### The pressure required for a chosen minimum direct gap in SiO2 (P3_221)

In this exercise, the pressure is varied until the minimum direct gap of SiO2 (P3_221) equals 6.65 eV within 0.02 eV. The values are calculated with AM05 using SIESTA 5.4.2. The geometries were not optimized anew: they had been relaxed beforehand with r2SCAN. Runs may be carried out at 0, 4, 8 and 12 GPa, and at no other settings.

Starting at 0 GPa, we obtain 6.34 eV. The first run was placed at one end of the range of settings, and its result came out too low. Only settings on one side are left to try, so the search moves to 4 GPa, which gives 6.52 eV. Drawing a straight line through the two most recent points, we expect the target at roughly 6.9 GPa. The closest setting we can use is 8 GPa. It gives 6.64 eV. This agrees with the target within the tolerance, and the search concludes.